It was to be determined which of 12 crystals of space group P3m1 that contain sulfur has a band gap of 1.065 eV within 0.030 eV. Candidates were calculated one after the other using PySCF at the HSE06 level. The calculations were based on structures relaxed in advance with PBE+D3(BJ). The following table lists the candidates together with their known mean atomic mass.

```
candidate    mean atomic mass (u)
Al2SeS                      41.25
WMoTe2SeS                  107.67
In4TeSeS2                   91.25
WMoSe2S2                    83.64
Mo2TeSeS2                   77.10
Hf2SeS3                     88.69
SiSeS                       46.37
TiSnS4                      49.14
AlGaTl2Se3S                 96.80
In2SeS                      85.17
W2TeS3                      98.58
WMoTeSeS2                   91.75
```

For crystals of space group P3m1 that contain sulfur, it was found earlier that the band gap is mostly smaller where the mean atomic mass is higher. This trend is used in selecting candidates.

The calculations began with Mo2TeSeS2, whose band gap came out as 0.584 eV. The value falls short of the target. Accordingly, SiSeS, whose mean atomic mass is lower at 46.37 u, was calculated next and yielded 1.361 eV. The value exceeds the target. Accordingly, TiSnS4, whose mean atomic mass is higher at 49.14 u, was calculated next and yielded 1.111 eV. The search was stopped after three runs. As follows from the results collected and the rule applied, the wanted crystal should have a mean atomic mass between 49.14 u and 77.10 u. No candidate in this interval remains to be tried. Of the values obtained, 1.111 eV for TiSnS4 came closest to 1.065 eV.